### Band gap across crystals that contain hafnium: finding a crystal with a set value

We are given 12 crystals that contain hafnium and need one with a band gap of 0.7 eV, to within 0.1 eV. Candidates are calculated one by one using PW91 in ABINIT. These values were computed on structures relaxed beforehand with PBE.

For every candidate, the mean atomic mass is known in advance:

```
candidate           mean atomic mass (u)
Hf3Si3N8 (R3)                      52.27
ZrHfTi2O8 (P2)                     41.12
CaSc2HfO6 (P4/mmm)                 40.45
HfTa2Si6 (C222)                    78.77
HfTiSi4 (F222)                     56.45
HfN (rock salt)                    96.25
SrSc2HfO6 (P4/mmm)                 45.20
BaSc2HfO6 (P4/mmm)                 50.17
HfSnO4 (Cmmm)                      60.20
HfTiO4 (Pnc2)                      48.39
Hf2GeSn3N8 (Pm)                    64.13
Sc2HfPbO6 (P4/mmm)                 57.16
```

To guide the choice, we use a trend from earlier results for crystals that contain hafnium: those with a higher mean atomic mass mostly have a smaller band gap. The first candidate is CaSc2HfO6, whose band gap comes out as 1.7 eV. To bring the value down, Hf3Si3N8 is calculated (mean atomic mass 52.27 u, higher): 2.8 eV. For Hf3Si3N8, the outcome runs against the tendency, so mean atomic mass does not account for everything. The search goes on. To bring the result down, the search picks a crystal with a higher mean atomic mass: HfTa2Si6 (78.77 u). It gives 0.0 eV. Too low, then. Next is HfSnO4, whose mean atomic mass of 60.20 u is lower, and it yields 2.1 eV. Too high, then. Next is Hf2GeSn3N8, whose mean atomic mass of 64.13 u is higher, and it yields 0.7 eV. Since this crystal meets the target, the search is complete after five runs.